The aim is to identify which of 10 films with (001) faces has a band gap of 2.80 eV, within 0.20 eV. The band gap is calculated for one candidate at a time, using r2SCAN+rVV10 in the unnamed plane-wave code. Values of the mean nearest-neighbour distance from earlier calculations are available for each candidate and are shown in the table below.

```
candidate     crystal structure                     film  mean nearest-neighbour distance (Å)
Sr2FeO3(001)               Immm                   12.4 Å                               2.1576
BaMoO4(001)              I4_1/a                    9.5 Å                               1.9252
ZrSiO4(001)              I4_1/a                   10.5 Å                               1.7276
ZnMoO4(001)                P2/c                    9.7 Å                               1.8136
MoPbO4(001)              I4_1/a                   12.3 Å                               1.8925
ZnGeO3(001)                Pnma                   10.0 Å                               1.8953
BeO(001)               P4_2/mnm                   12.1 Å                               1.5855
Th2BiSb(001)                  –  13 Å, Bi at the surface                               3.1668
YP5(001)                 P2_1/m                    5.2 Å                               2.2434
CdO(001)              rock salt                    9.4 Å                               2.3382
```

Earlier results for films with (001) faces show that those with a larger mean nearest-neighbour distance mostly have a smaller band gap. This relation is used to guide the choice of candidates.

For CdO(001), the first crystal considered, the calculation gives 0.28 eV. This is too low, so a crystal with a smaller mean nearest-neighbour distance is chosen next: ZnMoO4(001), with a mean nearest-neighbour distance of 1.8136 Å. It gives 3.05 eV. A straight line through the last two results places the target at a mean nearest-neighbour distance of about 1.8609 Å. Of the remaining candidates, MoPbO4(001) comes closest, at 1.8925 Å, and gives 2.81 eV. This is the crystal that was sought, and the search concludes here.